## Finding the thickness of a film with (0001) faces that gives Ti (P6/mmm) the wanted density of states near the Fermi level

Goal: the thickness of a film with (0001) faces that brings the density of states near the Fermi level of Ti (P6/mmm) to 2.002 states/eV per atom, within 0.050 states/eV per atom. Each run is a calculation with PBEsol in VASP. The calculations can be set up at 3.7, 6.5, 9.3 and 12.1 Å, and at no other settings.

First run: at 12.1 Å, the value is 0.974 states/eV per atom. Only one direction is open now. The first run used the setting at the edge of the range and fell short, so the next run uses 6.5 Å. Its result is 1.293 states/eV per atom. The value changed the right way but not enough, so I go on to 3.7 Å, which gives 2.001 states/eV per atom. That is close enough to the target of 2.002 states/eV per atom, and the search stops after three runs.